Finding a crystal with a given maximum atomic spin moment among films that contain gadolinium

Using PBEsol in the unnamed code, we calculate the maximum atomic spin moment of 14 films that contain gadolinium one at a time until we find one that reaches 6.793 μB within 0.010 μB.

Before starting, we list the mean nearest-neighbour distance of each candidate, which is known from earlier calculations.

```
candidate           crystal structure                     film  mean nearest-neighbour distance (Å)
LaGdO3(11-20)                       –   7 Å, La at the surface                                2.262
Gd2SO2(0001)                        –   12 Å, S at the surface                                2.436
Gd10Y5Au3Te12(001)                  –   9 Å, Gd at the surface                                2.929
GdGa2InO6(100)                      –  13 Å, Gd at the surface                                1.903
Gd2O3(11-20)                    P-3m1                    3.7 Å                                2.132
GdScPt6(111)                        –   9 Å, Sc at the surface                                2.788
GdS(110)                    rock salt                    3.9 Å                                2.642
GdYGe2(010)                      Amm2                    4.3 Å                                2.726
GdZrPt6(111)                        –   9 Å, Zr at the surface                                2.776
GdPt3(111)                 Cu3Au type                    9.4 Å                                2.827
Gd2SeO2(0001)                       –  12 Å, Se at the surface                                2.456
GdNbO4(001)                    I4_1/a                    5.5 Å                                1.920
GdGaO3(001)                      C2/m                    5.8 Å                                1.912
Li3Gd2Ag5(110)                      –  11 Å, Gd at the surface                                2.816
```

Within films that contain gadolinium, earlier results show that a larger maximum atomic spin moment is mostly found together with a larger mean nearest-neighbour distance, and we let this guide the choice. Our first choice is GdPt3(111), for which we obtain 6.930 μB. Since the result is too high, Gd2SO2(0001) comes next. Its mean nearest-neighbour distance of 2.436 Å is smaller. The calculation gives 6.856 μB. If we draw a straight line through the last two results, the target falls at a mean nearest-neighbour distance of roughly 2.103 Å. The closest remaining candidate is Gd2O3(11-20), at 2.132 Å, which yields 6.787 μB. That falls within the tolerance, so the search ends here with this crystal after three runs.